### Search among crystals of two elements for a set density of states near the Fermi level

Search among 10 crystals of two elements for a density of states near the Fermi level of 1.6 states/eV per atom, tolerance 0.1 states/eV per atom. Method: PBE in Quantum ESPRESSO, one candidate per run. Geometry relaxation was done with a different method, r2SCAN, before these calculations.

The table lists the known mean atomic mass of each candidate.

| candidate | structure | mean atomic mass (u) |
|---|---|---|
| VN | rock salt | 32 |
| InN | rock salt | 64 |
| Si5C3 | Cm | 22 |
| NbAs | P6_3/mmc | 84 |
| La2In | P6_3/mmc | 131 |
| TiW | CsCl type | 116 |
| GeSn | R-3m | 96 |
| LiZr | P4/nmm | 49 |
| ZrTl | P4/nmm | 148 |
| ZrCu | P4/nmm | 77 |

Earlier results for crystals of two elements show that a higher mean atomic mass mostly goes with a higher density of states near the Fermi level. This guides the choice.

VN is calculated first and gives 0.8 states/eV per atom. The result is below target. We move to a higher mean atomic mass and pick GeSn (96 u). Result: 0.2 states/eV per atom. For GeSn the result moved away from the target. The mean atomic mass is a rough guide only. We continue. Since the result falls short, La2In is chosen for its higher mean atomic mass of 131 u. Result: 1.6 states/eV per atom. This crystal fits the target 1.6 states/eV per atom. The search ends here, after three runs.